Here the biaxial strain in the (0001) plane is varied until the transverse speed of sound of GaBPN (P3m1) comes to 5.165 km/s, allowing 0.004 km/s either way. Each run is a PBEsol calculation in Quantum ESPRESSO. Only the following settings can be run: 0, +1.2, +2.4 and +3.6 %.

Starting at 0 %, the calculation gives 5.177 km/s. At an end of the range, the first value was too high. There is nothing further out to try, so the search steps inward to +1.2 %, where the value is 5.155 km/s. Between the neighbouring settings 0 % and +1.2 % the result passes through 5.165 km/s, but neither run lands within tolerance, so no setting qualifies. The nearest is +1.2 %, giving 5.155 km/s. A linear estimate between the two places the target near +0.7 %.